Looking through crystals that contain gallium for a given shear modulus

Using PET-OMat-S in UPET, we calculate the shear modulus of 9 crystals that contain gallium one at a time until one comes to 45 GPa, within 2 GPa.

For each candidate, the formation energy is available from previous calculations and is listed below.

```
candidate	formation energy (eV/atom)
Ga2In3P5 (R3m)	-0.2754
CsRb2Ga9 (I-4m2)	-0.1555
GaInSbN (Pmm2)	0.1032
Sc4GaB2N7 (Cm)	-1.0983
Ti4GaBiC2 (P-6m2)	-0.6429
AlGaIn2Sb4 (I-4)	-0.1218
GaIn2As3 (P3m1)	-0.2394
GaIn3Bi2Sb2 (Cm)	-0.0319
GaIn3Bi3As (Pmm2)	0.0003
```

Previous results for crystals that contain gallium point to a simple trend, in which those with a higher formation energy mostly have a lower shear modulus. The choice of candidates follows this trend.

Our first choice is AlGaIn2Sb4. Its shear modulus is 22 GPa. Since this falls short, the next candidate should have a lower formation energy. We take Ti4GaBiC2, with −0.6429 eV/atom, and get 73 GPa. A straight line through the last two results puts the target at a formation energy of about −0.3568 eV/atom. Of the candidates left, Ga2In3P5 comes nearest (−0.2754 eV/atom), and it gives 36 GPa. No untried candidate has a formation energy between −0.6429 eV/atom and −0.2754 eV/atom, which is where the results so far and the search rule place the wanted crystal. The search therefore closes here, after three runs, with Ga2In3P5's 36 GPa as the closest result.